**Locating a crystal with a chosen density among crystals that contain silicon**

The question is which of 9 crystals that contain silicon has a density of 5.3 g/cm³, within 0.1 g/cm³. We calculate the density for one candidate at a time, with PET-MAD-S 1.6 in UPET. Before the search, the mean atomic mass of each candidate is available. The values are these:

| candidate | structure | mean atomic mass (u) |
|---|---|---|
| Zr3Nb5Si8 | Pm | 60 |
| Zr3HfSi2Ge2 | Pm | 82 |
| SiB6 | Pm-3m | 13 |
| Zr2Si6Ge3C5 | P3m1 | 39 |
| Zr5SiN8 | I-4 | 43 |
| ZnSiO3 | R-3 | 28 |
| SiGeO4 | Pc | 27 |
| Mo2Si3C5 | Imm2 | 34 |
| ZnSiBiP | R3m | 83 |

Earlier results for crystals that contain silicon show that those with a higher mean atomic mass mostly have a higher density. This guides the choice of the next candidate.

1. For Zr2Si6Ge3C5, the first candidate, the density is 4.5 g/cm³.
2. That is too low, so a crystal with a higher mean atomic mass is next: Zr5SiN8, with a mean atomic mass of 43 u. It gives 5.3 g/cm³.

That meets the target of 5.3 g/cm³, so the search stops with this crystal.